Using UPET at the PET-OMat-S level, we search for the biaxial strain in the (100) plane at which the volume per atom of TaAl3 (I4/mmm) equals 15.807 Å³ within 0.010 Å³. The available runs are restricted to settings of -1.5, -1, -0.5 and 0 %.

We begin at 0 %, which gives 16.000 Å³. The current value is too high. As stretching a crystal usually gives it more volume, the appropriate next setting is -0.5 %, for which the calculation returned 15.907 Å³. The straight line through the preceding two runs meets the target at roughly -1.04 %. At the nearest available setting, -1 %, the result is 15.808 Å³. This falls within the tolerance, and the search is accordingly concluded.